At what pressure does the phonon-limited electron mobility at 300 K of BaTe (rock salt) come to 69.91 cm²/(V s), within 1.00 cm²/(V s)? This is answered by calculations with PBEsol, carried out in Quantum ESPRESSO 7.5. For the mobility, the bands were fitted to HSE06 in VASP, and the electron–phonon couplings come from a GGA in Quantum ESPRESSO. The data set contains runs for 0, 1, 2 and 3 GPa, and for no other settings.

The first setting tried is 0 GPa, and the result is 55.80 cm²/(V s). The first run used a setting at one end of the available range, and its value came out too low. Only settings on one side of it remain, so the next run uses 1 GPa. It gives 62.64 cm²/(V s). The last two runs define a straight line that meets the target at about 2.1 GPa. The nearest setting available is 2 GPa, where the calculation gives 69.85 cm²/(V s). That lies close enough to the target of 69.91 cm²/(V s), so no further runs are needed.